Matching a wanted volume per atom across crystals that contain arsenic

Sought among 14 crystals that contain arsenic: a volume per atom of 24.887 Å³, within 0.600 Å³. Candidates are calculated one at a time with PBE+D3(BJ) in GPAW.

Mean atomic mass, already known, for each candidate:

| candidate | mean atomic mass (u) |
|---|---|
| AlGaSbAs (Pmm2) | 73.3 |
| NaBiAsBr (R3m) | 96.7 |
| VWAs2Cl2 (P-6m2) | 75.9 |
| GaInAsP (P3m1) | 72.6 |
| VBiAs2Cl2 (P-6m2) | 80.1 |
| AlB2Sb2As (P3m1) | 61.2 |
| Zn2HgAsP (P4mm) | 87.4 |
| AlBSbAs (R3m) | 58.6 |
| SbAs2PI2 (P-6m2) | 92.7 |
| ScIn2Bi2As (P-6m2) | 127.9 |
| ScNbAs2Cl2 (P-6m2) | 59.8 |
| In2AsP (P-4m2) | 83.9 |
| TaSbAs2F2 (P-6m2) | 81.8 |
| Cd2AsI (R3m) | 106.7 |

Among crystals that contain arsenic, those with a higher mean atomic mass have mostly had a larger volume per atom in earlier results, which guides the search.

For VWAs2Cl2, the first candidate, volume per atom is 17.358 Å³. Since the target is undershot, the next candidate is Cd2AsI, whose mean atomic mass is higher at 106.7 u, and it returns 32.800 Å³. Linear estimate for mean atomic mass: about 90.9 u. Next SbAs2PI2, the nearest remaining at 92.7 u: 24.619 Å³. Close enough to 24.887 Å³, so this is the crystal sought.